Finding the strain along [010] under uniaxial stress that gives Zn3SeS2 (C222) a chosen minimum direct gap

Here the task is to find the strain along [010] under uniaxial stress that brings the minimum direct gap of Zn3SeS2 (C222) to 1.971 eV, with a tolerance of 0.002 eV. The runs are done with GLLB-SC in GPAW. These values rest on structures that had already been relaxed, using PBE rather than the present method. For this question I work with the settings -2.4, -1.2, 0, +1.2 and +2.4 % only, because those are the ones at which a run can be done.

At 0 % I obtain 1.943 eV. The result lies below the target, and a second run is needed to find the direction. At +1.2 % it comes out at 1.913 eV. Drawing a straight line through the last two results, I expect the target near -1.1 %. I take the closest available setting, -1.2 %, and get 1.967 eV. The last step went the right way but not far enough, so I go on to -2.4 %. This gives 1.977 eV. I cannot reach 1.971 eV with the settings available. The neighbours -2.4 % and -1.2 % bracket it without either being within the tolerance. My best choice is -1.2 %, with 1.967 eV, and a straight line between the two results suggests about -1.7 %.